The question is which of 10 crystals of three elements has a longitudinal speed of sound of 5.626 km/s, within 0.100 km/s. The longitudinal speed of sound is calculated with PET-OMAD-S in UPET, for one candidate at a time.

Earlier calculations give the mean nearest-neighbour distance for every candidate. They are listed below.

```
candidate     structure  mean nearest-neighbour distance (Å)
Si5Ge7Sn2          Imm2                                 2.42
HfNiGe     half-Heusler                                 2.51
WMoSi4             C2/m                                 2.59
GaIn3As4          P-43m                                 2.54
SrCaF4           P4/mmm                                 2.40
AlIn3Sb4          I-42m                                 2.73
BaWO4            I4_1/a                                 1.95
InCuAg2            P3m1                                 2.73
K2ICl            P4/mmm                                 3.34
Nb4CN2           I4/mmm                                 2.15
```

Among crystals of three elements, the mean nearest-neighbour distance and the longitudinal speed of sound mostly move in opposite directions. So a larger mean nearest-neighbour distance points to a lower longitudinal speed of sound. This guides the next choice.

AlIn3Sb4 is the first candidate. Its longitudinal speed of sound is 3.661 km/s.

The result is too low. The next candidate is Nb4CN2, with a smaller mean nearest-neighbour distance of 2.15 Å. It gives 7.078 km/s.

On a straight line through the last two points, the target lies at a mean nearest-neighbour distance of about 2.40 Å. SrCaF4, with 2.40 Å, is nearest among those left. Its result is 5.782 km/s.

By a linear estimate, the target needs a mean nearest-neighbour distance of about 2.43 Å. Among the remaining crystals, Si5Ge7Sn2 is closest (2.42 Å). It gives 5.041 km/s.

The search ended without a match. From the results so far and the search rule, the wanted crystal should have a mean nearest-neighbour distance between 2.40 Å and 2.42 Å. None of the untried candidates lies in that range. The closest result was that of SrCaF4, with 5.782 km/s.